The question was which of 12 crystals that contain oxygen reaches a minimum direct gap of 2.71 eV within 0.09 eV, and we answered it by calculating one candidate at a time with PBE+D3(BJ) in GPAW. We took structures that had already been relaxed with PBE.

The mean atomic mass, already known for every candidate, is listed below.

```
candidate        mean atomic mass (u)
LiCdPO4 (I-4)                      31
Mg3ZnO4 (Cmmm)                     25
Ge2N2O (Cmc2_1)                    38
ZnSnO3 (R-3)                       46
Si3GeO8 (C2/m)                     24
Zn3SiO5 (R3m)                      34
Ca3SiO5 (R3m)                      25
Al2GaInO6 (Cm)                     33
ZnO (wurtzite)                     41
LaAl2BiO6 (R32)                    50
SnSiO4 (Cc)                        35
ZnAlInO4 (Imma)                    39
```

The choice is guided by earlier results for crystals that contain oxygen, in which a higher mean atomic mass mostly came with a smaller minimum direct gap.

The first candidate is LiCdPO4, whose minimum direct gap comes out as 3.75 eV. Since the result is too high, we chose ZnAlInO4, whose mean atomic mass is higher at 39 u, and obtained 2.01 eV. A straight line through the last two results puts the target at a mean atomic mass of about 36 u. Of the remaining candidates, SnSiO4 (35 u) comes nearest, and it gives 2.88 eV. The result exceeds the target, so the next choice was Ge2N2O, with its higher mean atomic mass of 38 u. It gives 2.72 eV. This lies within the tolerance around the target of 2.71 eV, so this crystal is the one sought, found after four runs.